Finding the biaxial strain in the (11-20) plane that gives AlB3N4 (P3m1) the required mean nearest-neighbour distance

Target: a mean nearest-neighbour distance of 1.5854 Å for AlB3N4 (P3m1), within 0.0020 Å. Setting varied: biaxial strain in the (11-20) plane. Method: GFN1-xTB in tblite 0.8.0. Keep in mind that the calculations are available at -2, -1, 0, +1 and +2 % and at no other settings.

Run 1 is at 0 % and yields 1.5962 Å. At this point the result is too high. It is known that stretching a crystal usually moves its atoms apart. Following that, the next run uses -1 %, and the value there is 1.5853 Å. This is acceptably close to the target of 1.5854 Å, so the search is complete. By interpolation between the runs, the value would hit 1.5854 Å exactly at roughly -0.99 %.